# Effective electron mass among crystals that contain molybdenum

Which of 12 crystals that contain molybdenum has an effective electron mass of 2.060 mₑ, within 0.050 mₑ? The effective electron mass is calculated with PBEsol in CP2K, one candidate at a time. For each candidate, the band gap is known from earlier calculations. The table shows these values.

| candidate | structure | band gap (eV) |
|---|---|---|
| Sr2ZnMoO6 | I4/m | 2.1 |
| Ba2ZnMoO6 | Fm-3m | 2.2 |
| CsMo2BiO8 | P-3m1 | 3.4 |
| Ba2WMoO8 | I-4 | 4.1 |
| WMoPb2O8 | I-4 | 2.7 |
| Hf2WMoO10 | Pm | 0.9 |
| CaMoO4 | I4_1/a | 3.3 |
| HfMoO5 | Pm | 0.9 |
| CsFeMo2O8 | P-3m1 | 1.0 |
| WMoO6 | P42_12 | 0.5 |
| CrMoO6 | Amm2 | 1.4 |
| W2MoTeO12 | P1 | 0.9 |

For crystals that contain molybdenum, band gap and effective electron mass mostly rise together in earlier results. A larger band gap thus points to a larger effective electron mass. This rule is limited to crystals that contain molybdenum. The first candidate is W2MoTeO12. Its effective electron mass comes out at 0.748 mₑ. Too low. Next comes CaMoO4, whose band gap is larger at 3.3 eV. Its result is 2.550 mₑ. The last two results, joined by a straight line, suggest a band gap of about 2.6 eV. Next is WMoPb2O8, whose band gap of 2.7 eV comes nearest. It gives 1.126 mₑ. The search ends without a match. The results so far and the search rule place the wanted band gap between 2.7 eV and 3.3 eV. None of the untried candidates falls in that range. The closest result was 2.550 mₑ, for CaMoO4.